The aim here is to find the pressure at which the mean nearest-neighbour distance of TiIr (CsCl type) reaches 2.690 Å, within 0.002 Å. Calculations with r2SCAN in VASP provide the answer. Because runs can only be performed at 0, 4, 8 and 12 GPa, the question comes down to choosing among these settings.

The first run, at 4 GPa, gives 2.676 Å.

So far the result is too low. Physics offers a guide here: pressure usually brings the atoms closer together. Following that hint, the next run uses 0 GPa and yields 2.691 Å. The result sits close enough to the target to count as a hit, and the search finishes after two runs.